Finding the right thickness of a film with (010) faces for a chosen electron affinity in VTlO3 (Pbcm)

We look for the thickness of a film with (010) faces that gives VTlO3 (Pbcm) an electron affinity of 4.149 eV, within 0.010 eV. Each run is a PBEsol calculation in the unnamed plane-wave code. Runs were possible at a fixed set of settings only. These were 5.5, 11, 16.4 and 21.9 Å.

The first run is at 5.5 Å. It gives 4.015 eV. The search began at an extreme setting. The result came out too low. Only settings on one side can raise it, so 16.4 Å is next. The new value is 4.261 eV. One result is above the target and the other below, at 5.5 Å and 16.4 Å. A run at 11 Å, in between, gives 4.149 eV. The value is within the tolerance. No further runs are needed.

Here are all the runs from this search, in the order they were carried out.

| thickness (Å) | electron affinity (eV) |
|---|---|
| 5.5 | 4.015 |
| 16.4 | 4.261 |
| 11 | 4.149 |